Identifying a crystal with a specified net spin moment per atom among crystals that contain tungsten

This section reports on a search among 14 crystals that contain tungsten for one with a net spin moment per atom of 0.45 μB, with a tolerance of 0.02 μB. Each candidate is calculated in turn with r2SCAN in GPAW. Earlier calculations give the following values of the density of states near the Fermi level for the candidates.

```
candidate   structure  DOS within 0.2 eV of the Fermi level (states/eV per atom)
TiAl3Co3W        R-3m                                                       0.64
CoPdPtW          Pmmm                                                       1.08
Co5IrWMo         Amm2                                                       0.52
Ba2CoWO6        Fm-3m                                                       0.50
CrWSbO         P4/nmm                                                       0.37
Sr2CuWO6        Fm-3m                                                       0.20
CoWPb2O6        Fm-3m                                                       0.47
Sr2CoWO6        Fm-3m                                                       0.44
CrWPO          P4/nmm                                                       0.32
Sr2FeWO6        Fm-3m                                                       0.17
CrWAsO         P4/nmm                                                       0.27
Ti2Cu5AgW2       P4mm                                                       0.42
Co6WMo          P-6m2                                                       0.61
TaCrWN3          P3m1                                                       0.43
```

Within crystals that contain tungsten, earlier results suggest that the net spin moment per atom is mostly larger where the density of states near the Fermi level is higher. The candidates are chosen with this in mind. The first candidate is Ti2Cu5AgW2, whose net spin moment per atom comes out as 0.06 μB. The result lies below the target. Accordingly, CoPdPtW was selected, whose density of states near the Fermi level of 1.08 states/eV per atom is higher. Its calculation yielded 0.49 μB. The last result is too high, so a crystal with a lower density of states near the Fermi level was taken next: TiAl3Co3W, with a density of states near the Fermi level of 0.64 states/eV per atom. It gave 0.57 μB. Contrary to the guiding tendency, TiAl3Co3W led away from the target, which suggests that factors other than density of states near the Fermi level play a part. Further candidates are examined below. Since the value exceeds the target, the next candidate was chosen with a lower density of states near the Fermi level. This is Ba2CoWO6, at 0.50 states/eV per atom, and the result was 0.30 μB. The last two results, taken on a straight line, point to a density of states near the Fermi level of approximately 0.58 states/eV per atom. This is best matched among the remaining crystals by Co6WMo, with 0.61 states/eV per atom. The result was 0.45 μB. This identifies the crystal sought, and no further candidates need to be examined.